The aim is the biaxial strain in the (001) plane giving ZrHfTi2O8 (I-4) a volume per atom of 11.17 Å³, within 0.01 Å³, found by MACE-MPA-0 calculations in MACE 0.3.16. Values exist only at 0, +0.5, +1 and +1.5 %, with no intermediate settings.

The first run, at +0.5 %, gives 11.11 Å³. The result is too low, and because stretching a crystal usually gives it more volume, the correction points toward +1.5 %. The run there gives 11.23 Å³.

By a straight line through the two latest runs, the target lies at about +1.00 %, so +1 % is next, giving 11.17 Å³. The target of 11.17 Å³ is thus met within the tolerance.